### Finding the share of Ge replaced by Sn at which Si7Ge3C2 (Cm) reaches a target bulk modulus

The task is to bring the bulk modulus of Si7Ge3C2 (Cm) to 97.1 GPa, within 1.0 GPa, by changing the share of Ge replaced by Sn. Each run is a PET-OMat-S calculation in UPET 0.3.1. The choice is limited to 0, 33.3, 66.7 and 100 %. A run at a setting in between is not possible.

The first setting is 33.3 %. It gives 90.5 GPa. This is too low. One run does not show which way to go, so we try 66.7 %. It gives 85.2 GPa.

The direction was wrong. We turn around and try 0 %. It gives 96.9 GPa. This is close enough to 97.1 GPa. The search ends after three runs.